Search for a wanted work function among films with (100) faces

Among 17 films with (100) faces, the task is to find one with a work function of 3.924 eV, within 0.050 eV. The work function is calculated with PBE in GPAW, one candidate at a time.

From earlier calculations, the mean nearest-neighbour distance is already known for each candidate. The values are as follows.

| candidate | crystal structure | film | mean nearest-neighbour distance (Å) |
|---|---|---|---|
| WO2(100) | rutile | 7.5 Å | 1.9484 |
| CoCuGe2(100) | Pmn2_1 | 5.3 Å | 2.3377 |
| PdPtSi2(100) | Pmn2_1 | 3.5 Å | 2.4358 |
| GaSb(100) | I-4m2 | 16.6 Å | 2.8514 |
| Al2Cd(100) | – | 9 Å, Cd at the surface | 2.8150 |
| Ti2SiSn(100) | Pmn2_1 | 3.8 Å | 2.6258 |
| Na4PdPtAs4(100) | C2/m | 13.6 Å | 2.7239 |
| TiNbSi2Ge2(100) | C2 | 6.4 Å | 2.5877 |
| WSiGe(100) | Cmmm | 4.7 Å | 2.6097 |
| HfAl3(100) | I4/mmm | 6.0 Å | 2.8403 |
| CoIrSiGe(100) | P2_1 | 9.3 Å | 2.3383 |
| CoCu(100) | C2/m | 16.5 Å | 2.4498 |
| Cu2AuSn(100) | Ama2 | 4.4 Å | 2.6634 |
| TiCoSi(100) | Pnma | 12.2 Å | 2.3565 |
| AlGa(100) | Aem2 | 9.1 Å | 2.6107 |
| YCoCuP2(100) | I-4m2 | 5.8 Å | 2.3753 |
| LuZrSb(100) | I4/mmm | 6.4 Å | 3.0393 |

For films with (100) faces, earlier results indicate that the work function is mostly smaller where the mean nearest-neighbour distance is larger. The choice of candidates follows this trend. A first calculation for CoCuGe2(100) gives a work function of 4.324 eV. The result is above the target. We therefore move to a crystal with a larger mean nearest-neighbour distance, namely PdPtSi2(100) (2.4358 Å), which gives 4.901 eV. For PdPtSi2(100), the value moved away from the target rather than toward it. The mean nearest-neighbour distance is therefore not all that counts, and the search goes on. Since the value is too high, the next choice is Al2Cd(100), with a larger mean nearest-neighbour distance of 2.8150 Å. The result is 3.915 eV. With this result, the search for a crystal near 3.924 eV is complete.